# Searching among crystals that contain sulfur for a crystal with a chosen minimum direct gap

Calculations at the PBE level in GPAW 26.7.0 are used here to find, one by one, which of 13 crystals that contain sulfur has a minimum direct gap of 0.37 eV, within 0.09 eV. These results rest on structures relaxed earlier with r2SCAN.

The table gives the known mean atomic mass of every candidate.

```
candidate	structure	mean atomic mass (u)
Zn2SeS	Cm	60.45
Ge2TeS	R-3m	76.23
MgPbS2	Pmmn	73.91
ScCdS2Cl	P2/m	51.39
GeSnSeS	R3m	75.59
HfP2S6	Fdd2	48.09
CdHgS2	Cm	94.28
Zn4CdSe4S	Imm2	72.19
Pb6SeS5	P-6m2	123.54
Zn6TeSe3S2	P2	68.41
Mg3Al2S6	R3	29.02
MgZn5Se3S3	P3m1	57.02
GaIn3S4	I-42m	67.80
```

Guiding the choice is a rule from earlier results for crystals that contain sulfur: as mean atomic mass rises, minimum direct gap mostly falls.

Starting with ScCdS2Cl, the calculation gives 1.17 eV. Since the result is too high, Zn4CdSe4S is chosen next for its higher mean atomic mass of 72.19 u, and it gives 1.24 eV. That is further from the target than before, so the mean atomic mass of Zn4CdSe4S did not predict it well. The search continues. Since the result is above the target, Ge2TeS is chosen next for its higher mean atomic mass of 76.23 u. Its result is 0.20 eV. Since the result is too low, MgPbS2 is chosen next for its lower mean atomic mass of 73.91 u, and it gives 1.55 eV. Too high. Next is GeSnSeS, whose mean atomic mass of 75.59 u is higher, with a result of 0.37 eV. With this result the crystal that was looked for has been found.